Adjusting the pressure to reach a target density in BaHfAl2O6 (P4/mmm)

Using r2SCAN in the unnamed code, I searched for the pressure at which the density of BaHfAl2O6 (P4/mmm) equals 7.67 g/cm³, within a tolerance of 0.01 g/cm³. The calculations can only be carried out at 0, 2.5, 5 and 7.5 GPa, so the answer is limited to these settings.

A first run at 0 GPa gave a value of 7.42 g/cm³.
With the result too low, I relied on the fact that pressure raises the density. That points towards 2.5 GPa, which gave 7.51 g/cm³.
Drawing a straight line through the last two results, one arrives at about 6.9 GPa. The closest setting available is 7.5 GPa, and it gave 7.67 g/cm³.
As this is within the tolerance, no further runs were needed. The search took three runs in total.

Below is a table of all the runs mentioned, kept in their original order.

| pressure (GPa) | density (g/cm³) |
|---|---|
| 0 | 7.42 |
| 2.5 | 7.51 |
| 7.5 | 7.67 |